The task: find, among 15 films that contain sulfur, one with a net spin moment per atom of 3.445 μB, to within 0.100 μB. Each candidate is calculated separately with PBEsol in the unnamed code.

From earlier calculations, the mean nearest-neighbour distance of each candidate is known:

\begin{tabular}{lrrr}
\hline
candidate & crystal structure & film & mean nearest-neighbour distance (Å) \\
\hline
Sr2CoCu2S2O2(100) & I4/mmm & 5.7 Å & 2.192 \\
VTl2CS(11-20) & P-6m2 & 3.5 Å & 2.281 \\
Mn2ZnS3(001) & Immm & 16.0 Å & 2.417 \\
Gd2SO2(0001) & – & 12 Å, S at the surface & 2.436 \\
GdS(110) & rock salt & 7.8 Å & 2.712 \\
Ti3SO5(110) & – & 10 Å, S at the surface & 1.964 \\
NaCrS2(11-20) & R-3m & 5.3 Å & 2.386 \\
TlNi2SO(101) & – & 7 Å, O at the surface & 2.122 \\
GaMo4S8(001) & F-43m & 4.8 Å & 2.300 \\
Ba3IrSO5(010) & – & 12 Å, S at the surface & 2.151 \\
Ba2CuP2S2O6(001) & – & 13 Å, S at the surface & 1.821 \\
Hf2V2SO7(010) & – & 13 Å, S at the surface & 1.979 \\
Ca3V3S2O7(100) & – & 8 Å, S at the surface & 1.979 \\
CaFeSO(11-20) & P6\_3mc & 3.7 Å & 1.987 \\
CoS2(001) & Pa-3 & 5.4 Å & 2.176 \\
\hline
\end{tabular}

Earlier results for films that contain sulfur give a useful rule. A larger mean nearest-neighbour distance mostly comes with a larger net spin moment per atom. So the mean nearest-neighbour distance guides the choice.

We start with Hf2V2SO7(010). The result is 0.166 μB. This is too low. So the next crystal should have a larger mean nearest-neighbour distance. We take Gd2SO2(0001), with mean nearest-neighbour distance 2.436 Å. It gives 2.800 μB. Since the result is too low, we choose a crystal with a larger mean nearest-neighbour distance. This is GdS(110), at 2.712 Å. Its result is 3.511 μB. So the search ends with this crystal, close enough to 3.445 μB.